Locating a given minimum direct gap among crystals that contain silicon

To identify which of 12 crystals that contain silicon had a minimum direct gap of 3.252 eV within 0.200 eV, the candidates were calculated individually with LDA in GPAW 26.7.0. These calculations were performed on structures relaxed in advance with PBE.

For all candidates, the mean atomic mass was available beforehand. The values are listed below.

```
candidate  structure  mean atomic mass (u)
SnSiO4            P2                  35.1
Si3N4         P6_3/m                  20.0
SiO2              Cc                  20.0
Si3Ge           C2/m                  39.2
Si2SnO6         C2/c                  30.1
Ru4Si3Ge          R3                  70.1
YNbSi2O8       I-4m2                  30.5
SnSiO4         P-3m1                  35.1
MgSi2SnO7         C2                  28.3
Si2GeN4        I-42d                  26.4
HfSi2N4           Cc                  41.5
ZrSiC2           R3m                  35.8
```

Earlier work on crystals that contain silicon had shown a general tendency for a higher mean atomic mass to accompany a smaller minimum direct gap, and the search followed this tendency.

The first calculation, for HfSi2N4, yielded 1.986 eV. As the value fell short of the target, the next candidate was YNbSi2O8, whose mean atomic mass was lower at 30.5 u. The result was 2.655 eV. The value lay below the target, so the search moved to a lower mean atomic mass. For Si2GeN4, with 26.4 u, the calculation gave 3.215 eV. This crystal satisfied the requirement of 3.252 eV, and the search closed after three runs.